We are looking among 9 sulfur-doped crystals for one with a maximum gap near the Fermi level of 3.5 eV, give or take 0.2 eV. Each candidate is calculated separately with HISS in the unnamed plane-wave code.

Earlier calculations give the change in volume per atom of each candidate. The table below lists them.

| candidate | crystal structure | defect | change in volume (%) |
|---|---|---|---|
| BaWO4 | I4_1/a | S-doped, cell of 24 atoms | 4.965 |
| SrTiO3 | I4/mcm | S-doped, cell of 40 atoms | 3.402 |
| Cu3PSe4 | Pmn2_1 | S-doped, cell of 32 atoms | -1.006 |
| Mg2BiAsO6 | Cmcm | S-doped, cell of 40 atoms | 3.564 |
| InAgSe2 | I-42d | S-doped, cell of 40 atoms | -0.647 |
| Ta2VO6 | P4_2/mnm | S-doped, cell of 36 atoms | 2.845 |
| ZnGeO3 | Pnma | S-doped, cell of 40 atoms | 3.683 |
| GdTaO4 | C2/c | S-doped, cell of 24 atoms | 6.075 |
| PbSe2 | I4/mcm | S-doped, cell of 24 atoms | -0.800 |

We can use what is known for sulfur-doped crystals. In earlier results, those with a larger change in volume per atom mostly had a larger maximum gap near the Fermi level, so that is how we pick.

The first candidate is S-doped Mg2BiAsO6, and its maximum gap near the Fermi level comes out as 4.7 eV. That is too high, so the next pick has a smaller change in volume per atom: S-doped Ta2VO6, at 2.845 %. It gives 2.2 eV. From the last two results, a straight line gives a change in volume per atom of about 3.219 %. Closest among the rest is S-doped SrTiO3 at 3.402 %, which gives 3.5 eV. So this crystal is the one we were looking for.